At which pressure does the band gap of W3MoS8 (Imm2) reach 0.677 eV, within 0.020 eV? This is determined by calculations with rev-vdW-DF2 in VASP 6.6.1. The available settings are limited to 0, 2, 4 and 8 GPa.

The search begins at 0 GPa, which gives 0.913 eV. With the first value too high and the first setting already at the edge of the range, all remaining candidates lie on one side. The run at 2 GPa followed, giving 0.779 eV. By a straight line through the two latest results, the target lies at about 3.5 GPa. The run at 4 GPa, nearest to it, gives 0.679 eV. This falls within the tolerance, so no further settings were tried.